We search 11 crystals of space group P3m1 for one with a band gap of 3.328 eV, within 0.060 eV, and calculate the band gap with WC in Quantum ESPRESSO for one candidate at a time. A relaxation with PBEsol provides the crystal structures for these calculations.

Each candidate comes with a known mean atomic mass, listed below.

```
candidate  mean atomic mass (u)
ZrHfTiN3                     60
Sn2PbC3                      80
SrSnCO                       59
ZnCd2SeS2                    72
MgZn3O4                      36
YGaO3                        41
GaBN2                        27
In2CuAu                     123
AlCuO2                       31
YGa4InN6                     47
YGa4BN6                      39
```

The search relies on earlier results for crystals of space group P3m1, in which a higher mean atomic mass mostly comes with a smaller band gap.

First we calculate AlCuO2 and obtain 0.000 eV.

The last value lies below the target, so the next candidate needs a lower mean atomic mass. We choose GaBN2 (27 u), which gives 3.307 eV.

This crystal meets the criterion, and the search closes.